**Strain along [110] under uniaxial stress required for a target density of SnSe2 (I-42d)**

The strain along [110] under uniaxial stress is sought at which SnSe2 (I-42d) has a density of 4.854 g/cm³ within 0.007 g/cm³. Each run is an r2SCAN calculation in the unnamed code. The choice of setting is restricted to -4.5, -3, -1.5 and 0 %.

A first run at 0 % yields 4.713 g/cm³. The current value is too low. It is known that stretching a crystal usually lowers its density, so the search moves to -3 % and obtains 4.803 g/cm³. The last two runs, joined by a straight line, reach the target at about -4.7 %. The run at -4.5 %, the nearest setting, yields 4.852 g/cm³. The target 4.854 g/cm³ is met within the tolerance, which ends the search after three runs.

All runs described above, in order of execution:

```json
[
  {"strain (%)": 0, "density (g/cm³)": 4.713},
  {"strain (%)": -3, "density (g/cm³)": 4.803},
  {"strain (%)": -4.5, "density (g/cm³)": 4.852}
]
```